# WSeS (P-6m2): setting the density through the choice of biaxial strain in the (0001) plane

To find the biaxial strain in the (0001) plane at which WSeS (P-6m2) has a density of 8.986 g/cm³ (within 0.020 g/cm³), I ran a series of GFN1-xTB calculations in tblite. Runs are possible at -1, 0, +1 and +2 % and at no other settings.

At 0 %, the calculation gives 9.143 g/cm³.

Because stretching a crystal usually lowers its density, and the current value is too high, the appropriate next step is +2 %. The run there gives 8.836 g/cm³.

Linearly, the target would be reached at about +1.0 %. The nearest setting available is +1 %, and it yields 8.985 g/cm³.

With the result inside the tolerance, the search stops at this point.